Using PBE in Quantum ESPRESSO 7.5, we look for the pressure that brings the minimum direct gap of Al3InN4 (Pm-3m) to 3.770 eV, within 0.010 eV. Structures were not relaxed in these runs but taken from a prior relaxation with LDA. The runs are restricted to 0, 3, 6 and 9 GPa. No other settings can be used.

We start at 0 GPa, which gives 3.473 eV. With the first run at the end of the available range and its result too low, the search can only move one way. Next is 3 GPa, which gives 3.575 eV.

A linear estimate from the last two runs gives about 8.7 GPa. The nearest setting we can use is 9 GPa, and it yields 3.770 eV. This meets the target of 3.770 eV within the tolerance, so no further runs are needed.